For TiW2MoS8 (P3m1), the question was at which strain along [11-20] under uniaxial stress its uniaxial stress would equal −2.503 GPa, within 0.500 GPa. It was answered with GFN1-xTB calculations run in tblite 0.8.0. Only -3, -1.5, +1.5 and +3 % were available as settings for the runs.

The starting point was −3 %, where the value came out as −5.405 GPa.

The value so far was too low. Since more stretching needs more tensile stress, the next run used +1.5 %, which gave 2.257 GPa.

From the last two runs, a linear estimate placed the target near −1.3 %. The closest setting that could be used was −1.5 %, where the value was −2.534 GPa.

The result matched the target of −2.503 GPa within the tolerance, and no further runs were made.